Among 10 crystals of two elements, the one with a maximum zone-centre phonon frequency without LO shift of 131 cm⁻¹, within 8 cm⁻¹, is sought. The maximum zone-centre phonon frequency without LO shift is calculated with EAM in LAMMPS 22 Jul 2025 for one candidate at a time. The candidates are listed below together with their mean atomic mass, which is known beforehand.

| candidate | structure | mean atomic mass (u) |
|---|---|---|
| Co3Au | Cu3Au type | 93.4 |
| AlPd7 | Fm-3m | 96.5 |
| Au3Pd | Cu3Au type | 174.3 |
| FeNi9 | P-6m2 | 58.4 |
| Al7Ni | Cmmm | 30.9 |
| Al5Ni | P4/mmm | 32.3 |
| AuPt2 | CdI2 type | 195.7 |
| NiAg3 | Cu3Au type | 95.6 |
| TiAl | P4/mmm | 37.4 |
| CoW7 | Im-3m | 168.2 |

The choice of candidates is guided by earlier results for crystals of two elements, in which a higher mean atomic mass mostly goes with a lower maximum zone-centre phonon frequency without LO shift. The calculation of TiAl is carried out first and gives 411 cm⁻¹. A higher mean atomic mass is sought in the next candidate because the last result lies above the target. This leads to AuPt2, with 195.7 u, which gives 130 cm⁻¹. This crystal is therefore accepted as the one looked for, and the search is concluded.